Target density of AgBiTeSe (R3m) via control of biaxial strain in the (11-20) plane

This search determines the biaxial strain in the (11-20) plane that brings the density of AgBiTeSe (R3m) to 6.87 g/cm³, within 0.01 g/cm³. Calculations use revPBE+D3(BJ) and are performed in CP2K. Runs are available only at the following settings: -2.4, -1.2, 0, +1.2 and +2.4 %.

First run: setting 0 %, result 7.01 g/cm³. As stretching a crystal usually lowers its density, a value that is too high indicates on which side to continue. The next run uses +2.4 % and yields 6.87 g/cm³. The result agrees with the target of 6.87 g/cm³ within the tolerance. The search is complete after two runs.